For MoC (WC type), runs with r2SCAN in VASP were used to locate the shear strain between [0001] and [11-20] that gives a mean nearest-neighbour distance of 2.1619 Å ± 0.0020 Å. Results exist for the settings 0, +1.8, +3.6 and +5.4 % only. Intermediate settings were not computed.

The first run, at 0 %, gives 2.1956 Å. A value that is too high at the outermost setting leaves only one direction open. This was the outcome of the first run, and the search continued with +1.8 %, which gave 2.1790 Å. A linear estimate from the last two results places the target near +3.7 %. The closest setting, +3.6 %, gives 2.1628 Å. With this result the target of 2.1619 Å is met within the tolerance, and the search ends.